For In2BSb3 (P-3m1), we search for the biaxial strain in the (11-20) plane that gives a strain normal to the plane of -1.3 %, within 0.1 %, using r2SCAN as implemented in the unnamed plane-wave code. We compute this quantity only at -2, -1, +1 and +2 %.

At -1 %, the calculation yields 0.6 %. Because a crystal that is stretched in a plane usually gets thinner across it and the present value is too high, we choose +2 % as the next setting. It gives -1.3 %. This result lies within the tolerance, and the search ends.